How I found the biaxial strain in the (001) plane for a chosen density in Si3Ge (Cm)

Here the goal is a density of 3.189 g/cm³ for Si3Ge (Cm), to within 0.008 g/cm³, by adjusting the biaxial strain in the (001) plane. I did the calculations with PBEsol in GPAW. My runs are limited to -3, -2, -1 and 0 %, with nothing in between.

First I tried 0 %. That gives 3.136 g/cm³. The result so far is too low, and stretching a crystal usually lowers its density. That points to −1 %, and the run there gave 3.186 g/cm³. That is within the tolerance, so I stopped there.